Among 12 crystals that contain oxygen, which one has an electronic permittivity of 5.8 to within 0.2? We calculate the electronic permittivity with PBE in Quantum ESPRESSO, taking one candidate at a time. The geometries entering these calculations come from an earlier relaxation with PBEsol.

The following table gives the minimum direct gap for each candidate. All values come from earlier calculations.

| candidate | minimum direct gap (eV) |
|---|---|
| NaNO2 (Imm2) | 2.6 |
| KNbO3 (Amm2) | 2.8 |
| LaAlO3 (R-3c) | 4.1 |
| BaTiO3 (cubic perovskite) | 2.0 |
| HfSiO4 (F-43m) | 4.8 |
| AlCuO2 (P6_3/mmc) | 2.5 |
| BaSrTi2O6 (Amm2) | 2.3 |
| LiNbO3 (R3c) | 3.5 |
| SrHfO3 (P4mm) | 4.1 |
| Ba2ZrHfO6 (Fm-3m) | 3.5 |
| AlBO3 (R-3c) | 6.0 |
| BaTiO3 (Amm2) | 2.5 |

For crystals that contain oxygen, earlier results indicate that the electronic permittivity is mostly lower where the minimum direct gap is larger. The choice of candidates follows this trend.

1. We begin with NaNO2, whose electronic permittivity comes out at 2.3.
2. Since the value is too low, we choose BaTiO3 (cubic perovskite), which has a smaller minimum direct gap of 2.0 eV. The calculation yields 6.6.
3. A straight line through the last two results puts the target at a minimum direct gap of about 2.1 eV. Of the candidates left, BaSrTi2O6 comes nearest, at 2.3 eV, and it gives 6.1.
4. To bring the value down, the next candidate is AlCuO2, with a larger minimum direct gap, namely 2.5 eV. Its result is 5.7.

This value lies within the tolerance of the target, so this crystal is the one we were looking for.